One of 15 crystals that contain germanium is wanted whose band gap is 1.015 eV within 0.100 eV. The band gap comes from mBEEF runs in VASP, one crystal per run. For every candidate, the mean nearest-neighbour distance is already available from previous calculations and is listed below.

| candidate | structure | mean nearest-neighbour distance (Å) |
|---|---|---|
| TiNi4Ge3 | Im-3m | 2.5208 |
| TiGeO4 | I-4m2 | 1.8934 |
| Si7Ge | R3m | 2.3482 |
| Be2GeSnAs4 | I-4 | 2.3248 |
| Ge3Pb | P-4m2 | 2.5665 |
| ZnGeP2 | I-42d | 2.3378 |
| HfGeO4 | I4_1/amd | 1.7991 |
| GeSeS | P4/mbm | 2.4399 |
| ZnGeO3 | R3c | 1.8891 |
| Si2GeC | Cm | 2.0223 |
| CrCo2Ge | Heusler | 2.4525 |
| BeAg2GeS4 | I-4 | 2.2446 |
| PdGe | zinc blende | 2.4115 |
| InNi4Ge3 | Im-3m | 2.5690 |
| ZnGeSb2 | I-42d | 2.6398 |

The mean nearest-neighbour distance serves as a guide here, since earlier results for crystals that contain germanium show that a larger mean nearest-neighbour distance mostly comes with a smaller band gap. First run: TiGeO4, giving 2.904 eV. The value exceeds the target, so the next candidate has a larger mean nearest-neighbour distance. BeAg2GeS4, at 2.2446 Å, gives 2.107 eV. Above the target. Next is GeSeS, whose mean nearest-neighbour distance is larger at 2.4399 Å, with a result of 0.000 eV. A straight line through the last two results gives a target mean nearest-neighbour distance of about 2.3458 Å. Si7Ge, at 2.3482 Å, is the closest one left and yields 0.970 eV. Done: Si7Ge, with 0.970 eV.